For Ba2TiSnO6 (P4/mmm), the biaxial strain in the (100) plane was sought at which the volume per atom equalled 13.108 Å³ to within 0.020 Å³. All runs used rigid-ion Morse in LAMMPS 22 Jul 2025. Runs were possible only at -2.4, -1.6, -0.8 and 0 %.

At 0 %, the initial run yielded 13.441 Å³. Because stretching a crystal usually gives it more volume, and because the value so far was too high, the search continued with -0.8 %. This run gave 13.325 Å³. A linear estimate from the last two results put the target at about -2.30 %. The run was made at -2.4 %, the closest setting, and gave 13.105 Å³. That value lay within the tolerance, and the search was closed.